Finding the share of Se replaced by S that gives CdSe (zinc blende) a set mean nearest-neighbour distance

The share of Se replaced by S is sought at which the mean nearest-neighbour distance of CdSe (zinc blende) comes to 2.5491 Å (tolerance 0.0030 Å). Method: Stillinger-Weber in LAMMPS. Runs can be made at 0, 25, 50, 75 and 100 % only.

At 75 %: 2.5432 Å.
This is too low. To find the direction, a second run at 25 % gives 2.5736 Å.
Bracketed by 25 % and 75 %, the target is sought at 50 %, which gives 2.5587 Å.
No setting meets the tolerance. 50 % and 75 % are neighbours whose results bracket 2.5491 Å, and the closer one is 75 % (2.5432 Å). Linear interpolation puts the target near 65 %.